**Search among crystals that contain lead for a target elastic constant C33**

This entry searches 8 crystals that contain lead for an elastic constant C33 of 28 GPa within 1 GPa. Each candidate is calculated in turn with PBE+D3 in CP2K 2026.2. The following values of formation energy come from earlier calculations on the candidates.

| candidate | formation energy (eV/atom) |
|---|---|
| GePbCS (P3m1) | 0.46 |
| SnPbBr6 (R3) | −0.96 |
| Li4PbSe2I2 (P4/mmm) | −1.10 |
| HgPbSe2 (R3m) | −0.19 |
| Ag2PbAsI (P3m1) | −0.16 |
| SiPb3 (P3m1) | 0.42 |
| SnPbCl6 (R3) | −1.10 |
| Al2GePbI2 (P3m1) | −0.24 |

In earlier results for crystals that contain lead, those whose formation energy is higher mostly have a higher elastic constant C33. The selection follows this rule, restricted to crystals that contain lead.

1. A first calculation for SnPbCl6 yields 18 GPa.
2. Too low: the search moves to a higher formation energy, choosing HgPbSe2 (−0.19 eV/atom). The result is 28 GPa.

The value lies within the tolerance, so this crystal is the answer to the search.